This search looks for the strain along a shortest lattice vector under uniaxial stress giving Sb2S3 (single layer) an electron affinity of 5.034 eV, with a tolerance of 0.009 eV. Each run is a PBE+D4 calculation in CP2K. Worth bearing in mind that runs are limited to -1.6, -0.8, 0, +0.8 and +1.6 %.

The first run, at 0 %, gives 4.989 eV. As the value is too low and a single run gives no direction, the next run is at +0.8 %. It comes out at 5.034 eV. Inside the tolerance, so no further runs are needed. Two runs in all.